The aim is to find, among 10 crystals of space group Pmmm, one with a maximum atomic spin moment of 4.121 μB, to within 0.080 μB. The maximum atomic spin moment is calculated with r2SCAN in the unnamed plane-wave code, one candidate at a time. The table sets out the mean nearest-neighbour distance of every candidate, as known from earlier calculations.

```
candidate      mean nearest-neighbour distance (Å)
MnFeNi3Pd3                                  2.5592
Fe2Co3Ni2Pd                                 2.4725
Fe3Ni8Pt                                    2.4890
MnInNiRh                                    2.6761
Hf3VN4                                      2.2216
MnGaNiRh                                    2.5570
MnAlNiRh                                    2.5388
Fe2Co3Ni2Pt                                 2.4865
Fe2Co3Ni3                                   2.4693
Co2Cu2AgAuSn2                               2.6526
```

Earlier results suggest that, within crystals of space group Pmmm, the maximum atomic spin moment is mostly larger where the mean nearest-neighbour distance is larger. This informs the next choice.

A first calculation, for Fe2Co3Ni3, gives 3.010 μB.

As the value is below the target, Co2Cu2AgAuSn2 is chosen next for its larger mean nearest-neighbour distance of 2.6526 Å. It yields 1.775 μB.

Against the rule of thumb, Co2Cu2AgAuSn2 lands further from the target. The mean nearest-neighbour distance alone does not decide the outcome, and the search goes on. As the value is below the target, MnInNiRh is chosen next for its larger mean nearest-neighbour distance of 2.6761 Å. It yields 4.102 μB.

Close enough to 4.121 μB, so this crystal is the one looked for.